At which pressure does the mean nearest-neighbour distance of InAs (wurtzite) come to 2.603 Å, within 0.002 Å? To answer this, GFN1-xTB calculations are run in tblite at several settings. The set of settings for which runs can be carried out is fixed to 0, 1, 2 and 3 GPa.

At 0 GPa, the first calculation gives 2.632 Å. So far the value is too high. It is known that pressure usually brings the atoms closer together, and this points to 1 GPa as the next setting. The run there returns 2.617 Å. The last two results define a straight line that reaches the target at about 1.9 GPa. Since the closest setting available is 2 GPa, the next run uses it and gives 2.602 Å. The search is complete after three runs, because this value is within the tolerance.